Fermi velocity of Mg (hcp) as a function of pressure

We want to know the pressure at which Mg (hcp) has a Fermi velocity of 9.69 ×10⁵ m/s, to within 0.01 ×10⁵ m/s. The runs below were done with PBE in VASP 6.6.1. Results can be looked up for the settings 0, 2, 4, 6 and 8 GPa, but not for any intermediate setting.

At 2 GPa, the first run gives 9.86 ×10⁵ m/s. Too high. Since one point says nothing about the direction, we make a second run at 6 GPa, which gives 9.73 ×10⁵ m/s. Drawing a straight line through the last two results, we expect the target at about 7.2 GPa. The run at 8 GPa, the nearest setting we can use, gives 9.69 ×10⁵ m/s. Since this is within the tolerance, the search is complete.